The task: find the strain along [001] under uniaxial stress that gives InAgGeSe4 (I-4) a volume per atom of 26.32 Å³, within 0.01 Å³. We use AM05 in VASP. The available runs use 0, +0.5, +1 and +1.5 %, and nothing lies in between.

A first run at 0 % returns 26.20 Å³.

At this point the value is too low. The next run uses +1 %, because stretching a crystal usually gives it more volume, and it gives 26.29 Å³.

Drawing a straight line through the last two results, we expect the target at about +1.33 %. The closest setting we can use is +1.5 %, which yields 26.34 Å³.

No available setting meets the target of 26.32 Å³. The neighbouring settings +1 % and +1.5 % bracket it, yet both miss the tolerance. Of the two, +1.5 % comes closest at 26.34 Å³, and a linear interpolation places the target near +1.30 %.

All runs from the steps above appear in the table below, in the sequence in which they take place.

| strain (%) | volume per atom (Å³) |
|---|---|
| 0 | 26.20 |
| 1 | 26.29 |
| 1.5 | 26.34 |